Among 12 crystals of 5 elements, we look for a Debye temperature of 463.17 K, within 10.00 K. Calculations with PBEsol in the unnamed code handle one candidate at a time. For each candidate, the volume per atom comes from earlier calculations. They are listed below.

```
candidate      structure  volume per atom (Å³)
Y4Cu4Se3SO4         I4mm                  15.5
Li4TaV2BiO12          R3                  10.1
CdCu2SiSe2S2        Fmm2                  20.2
GaCd2AgSe2S2        Fmm2                  24.4
Zn2AlAgSeS3           Cm                  20.7
Al3GaGeSb2Te          Cm                  27.8
Ga2CuAgTe3Se          Pc                  27.0
BaSrZrPdO6         F-43m                  13.1
MgZnSi2Sb2As2         C2                  25.2
Ti2Al2Cu2PtIr      P-4m2                  13.9
Mg2Zn2SiGeS8        C2/m                  18.9
Ti2Al2NiCu2Pt      P-4m2                  13.4
```

The choice of candidates draws on a trend seen in crystals of 5 elements. There, a larger volume per atom mostly goes with a lower Debye temperature.

1. The first calculation is for CdCu2SiSe2S2. It yields 287.94 K.
2. That is too low, so the next candidate should have a smaller volume per atom. The choice is Li4TaV2BiO12, whose volume per atom is 10.1 Å³. It gives 459.99 K.

This crystal matches 463.17 K closely enough. The search is over.